### Finding the thickness of a film with (100) faces that gives KLi2PS4 (I-42m) a set band gap

The task was to find the thickness of a film with (100) faces that brought the band gap of KLi2PS4 (I-42m) to 2.40 eV, within 0.02 eV. Calculations were done with PBE in VASP. Runs were possible only at 6.5, 9.8, 13 and 16.3 Å.

The search began at 13 Å, with a result of 2.48 eV. The value was above the target, and the direction was not yet known, so we tried 6.5 Å next. This gave 2.74 eV. Reversing direction, we ran at 16.3 Å, with a result of 2.40 eV. This met the target of 2.40 eV within the tolerance after three runs in total.